## Finding the biaxial strain in the (0001) plane that gives CrWN2 (P-6m2) a target volume per atom

I look for the biaxial strain in the (0001) plane that gives CrWN2 (P-6m2) a volume per atom of 9.49 Å³, within 0.01 Å³. Method: PET-OMat-S, run in UPET 0.3.1. The available settings are -1.5, -1, -0.5 and 0 %, and nothing in between.

I start at 0 %. It gives 9.57 Å³.

Current result: too high. Because stretching a crystal usually gives it more volume, the next setting is −0.5 %. It gives 9.49 Å³. That meets the target of 9.49 Å³, and I end the search.